The aim is to find, among 10 crystals that contain iron, one with a bulk modulus of 101 GPa, within 6 GPa. Candidates are calculated one after the other with PET-OMat-S in UPET 0.3.1. The table lists the volume per atom of every candidate, taken from earlier calculations.

| candidate | structure | volume per atom (Å³) |
|---|---|---|
| FeCuPt2F12 | P-1 | 13.5 |
| CrFeNiPt | P4mm | 12.6 |
| FeNiPd2 | P2/m | 13.0 |
| AlFe3 | Fm-3m | 11.7 |
| MnFe2Ni12Pt | R-3m | 11.4 |
| La2MnFeO6 | Fm-3m | 12.1 |
| Fe2CoAu | Pmmm | 13.2 |
| FeCoSi | P-3m1 | 10.9 |
| MnFeCo3Ni3 | P-4m2 | 11.1 |
| Na2FeSnS4 | I-42m | 25.3 |

Previous results on crystals that contain iron indicate that the bulk modulus is mostly lower when the volume per atom is larger. This trend directs the search.

The calculation for MnFeCo3Ni3 comes first and yields 168 GPa.

This is too high, so the next candidate has a larger volume per atom: Fe2CoAu, with 13.2 Å³. It gives 119 GPa.

A straight line through the two latest results gives a volume per atom of about 14.0 Å³. FeCuPt2F12 comes nearest with 13.5 Å³, and its result is 28 GPa.

Total: three runs. Expected volume per atom of the wanted crystal, from the data and the guiding rule: 13.2 Å³ to 13.5 Å³. No untried candidate lies within these bounds, so the search closes here. The closest result was that of Fe2CoAu, with 119 GPa.